The aim here is to find the strain along [1-100] under uniaxial stress for which Si3GeSnC3 (P3m1) has a transverse strain of -0.11 %, within 0.02 %, using PBEsol calculations in GPAW. Runs are limited to -1, -0.5, +0.5 and +1 %, and no intermediate settings are available.

A first calculation is made at -1 % and gives 0.20 %. Physically, a crystal that is stretched in one direction usually shrinks across it. As the value so far is too high, the next run was made with +0.5 %, which yields -0.11 %. The result is within the tolerance of the target value, so no further runs are needed.